To identify, among 11 crystals of three elements, a crystal with a minimum direct gap of 0.47 eV to within 0.10 eV, PBEsol calculations in VASP 6.6.1 are carried out for one candidate after another.

Previous calculations provide the volume per atom for all of the candidates. These values are given below.

```
candidate  structure  volume per atom (Å³)
SrCa2P2        P-3m1                  27.8
Y2CdSe4       spinel                  28.0
KYS2            R-3m                  25.1
Na4HgSb2        R-3m                  33.2
Si5SnC6           R3                  11.2
NbInS4           I-4                  26.1
BaTiSe3         P3m1                  26.1
RbAgO         P4/nmm                  24.9
BaHf2O5         C2/m                  14.7
Pb5TeSe4       I-4m2                  40.4
CsAuO           Cmcm                  29.7
```

The choice is guided by earlier results for crystals of three elements, in which the minimum direct gap is mostly smaller where the volume per atom is larger. First in line is NbInS4, with a calculated minimum direct gap of 1.23 eV. The value lies above the target, and Na4HgSb2, whose volume per atom of 33.2 Å³ is larger, is tried next. The result is 0.84 eV. The two most recent results, taken as lying on a straight line, indicate a volume per atom of approximately 39.9 Å³. Pb5TeSe4, with 40.4 Å³, is closest to this and yields 0.43 eV. The target of 0.47 eV is matched to within the tolerance, and the search among the crystals stops here.